## Finding a crystal with a set minimum optical phonon frequency among crystals of space group I-42d

The task is to find which of 10 crystals of space group I-42d has a minimum optical phonon frequency of 68 cm⁻¹, within 2 cm⁻¹. The minimum optical phonon frequency is calculated one candidate at a time with PBE in GPAW. From earlier calculations, the mean nearest-neighbour distance of each candidate is already known:

| candidate | mean nearest-neighbour distance (Å) |
|---|---|
| GaAgSe2 | 2.52 |
| GeS2 | 2.26 |
| InCuTe2 | 2.67 |
| ZnSnAs2 | 2.54 |
| LiGaS2 | 2.35 |
| LiAlTe2 | 2.68 |
| AgInTe2 | 2.82 |
| AlCuTe2 | 2.62 |
| SnS2 | 2.43 |
| AlAgSe2 | 2.49 |

For crystals of space group I-42d, earlier results suggest a trend: the mean nearest-neighbour distance and the minimum optical phonon frequency tend to move in opposite directions, so those with a larger mean nearest-neighbour distance mostly have a lower minimum optical phonon frequency. This guides which one to pick.

I started with AlAgSe2, which gives 28 cm⁻¹. That is too low, so the next candidate should have a smaller mean nearest-neighbour distance: GeS2, with a mean nearest-neighbour distance of 2.26 Å. It gives 86 cm⁻¹. The last two results, joined by a straight line, reach the target at a mean nearest-neighbour distance near 2.33 Å. LiGaS2 is the nearest remaining candidate, at 2.35 Å, and comes out at 115 cm⁻¹. The result for LiGaS2 moved away from the target, against the rule of thumb, so the mean nearest-neighbour distance is not all that counts. The search goes on. Since the result is above the target, a crystal with a larger mean nearest-neighbour distance is chosen next. This is SnS2, whose mean nearest-neighbour distance is 2.43 Å, and its result is 67 cm⁻¹. That is close enough to 68 cm⁻¹, so the search stops with this crystal.